## SrTe (rock salt): setting the band gap by pressure

The question is which pressure brings the band gap of SrTe (rock salt) to 1.61 eV, within 0.01 eV. Calculations with PBE+D3 in Quantum ESPRESSO answer it. Runs are possible only at 0, 1, 2 and 4 GPa.

Run one is at 0 GPa. It gives 1.71 eV.
The first setting lay at the edge of the range. The resulting value was too high. The search could only continue in one direction. It continued with 2 GPa. The value there is 1.57 eV.
The linear estimate from the last two runs is about 1.4 GPa. The closest setting on offer is 1 GPa. The result is 1.64 eV.
The search ends without a match. The target of 1.61 eV lies between the results for 1 GPa and 2 GPa. Both results fall outside the tolerance. 1 GPa comes closest, with 1.64 eV. Linear interpolation puts the target at about 1.4 GPa.